**Screening crystals that contain oxygen for a chosen density**

Among 11 crystals that contain oxygen, we seek one whose density is 6.6 g/cm³, to within 0.1 g/cm³. Each candidate is calculated in turn with r2SCAN, using VASP 6.6.1.

The known values of the mean atomic mass for the candidates are given in the following table.

```
candidate          mean atomic mass (u)
Sr2MgReO6 (I4/m)                   48.2
La2AlFeO6 (Fm-3m)                  45.7
MgZn4O5 (Imm2)                     36.6
LaYO3 (Pnma)                       55.2
In2CdSiO6 (P-6m2)                  46.6
La2LuScO6 (R3)                     59.4
ScTi2CuO6 (I-42m)                  30.0
SiGe2SnO8 (Pmm2)                   35.0
ScBiO3 (I4/mcm)                    60.4
CaYFe2O5 (P4/mmm)                  35.6
ZrHfTi2O8 (I-4)                    41.1
```

The choice is guided by a tendency seen in earlier results for crystals that contain oxygen: a higher mean atomic mass mostly goes with a higher density.

1. The first calculation, for ScBiO3, yields a density of 7.7 g/cm³.
2. Too high a value calls for a lower mean atomic mass. The next candidate is In2CdSiO6, at 46.6 u, and it yields 6.1 g/cm³.
3. From a linear estimate based on the last two results, the target should lie at a mean atomic mass of about 50.9 u. The nearest candidate left is Sr2MgReO6 (48.2 u), which gives 6.5 g/cm³.

The result matches the target of 6.6 g/cm³ within the tolerance, so this is the crystal we were looking for.